Goal: find the uniaxial strain along z at which TiO2 (anatase) has a volume per atom of 11.05 Å³ within 0.02 Å³, using PBEsol calculations in the unnamed code. Sampling is restricted to -3, -2.4, -1.8, -1.2, -0.6 and 0 %, with nothing in between.

At 0 %, the first run gives 11.31 Å³.

It is known that stretching a crystal usually gives it more volume. With the current value too high, that points to −0.6 %, and the run there gives 11.24 Å³.

Drawing a straight line through the last two points puts the target near −2.23 %, so −2.4 % comes next and gives 11.04 Å³.

The target of 11.05 Å³ is met within the tolerance, and the search is complete after three runs.